Objective: identify which of 12 crystals that contain yttrium has a band gap of 4.0 eV, within 0.2 eV. The band gap is calculated with PBE in GPAW, one candidate at a time. The crystal structures were relaxed beforehand with a different method, PBEsol. The candidates and their known mean atomic mass values are as follows.

| candidate | structure | mean atomic mass (u) |
|---|---|---|
| Y2AlN3 | R3 | 41 |
| YSn3 | Cu3Au type | 111 |
| YScAl2O6 | R32 | 28 |
| YCo2Si2 | I4/mmm | 53 |
| YScAlInN4 | Pmm2 | 41 |
| LaYCd4Co4As4 | Pm | 87 |
| YAlGa2P4 | Pm | 47 |
| Y2MoGeS8 | I-4m2 | 50 |
| YAsO4 | I4_1/amd | 38 |
| Y3TaO7 | C222_1 | 51 |
| LaY5Nb2O14 | C2/m | 45 |
| YGa2In3N6 | Amm2 | 55 |

Within crystals that contain yttrium, earlier results link a higher mean atomic mass to a smaller band gap in most cases. The selection relies on this. The first candidate is LaY5Nb2O14, with a band gap of 3.0 eV. The last value is too low. Moving to a lower mean atomic mass, the next candidate is YScAl2O6, with 28 u. It gives 4.1 eV. This crystal is the one sought. The search is complete.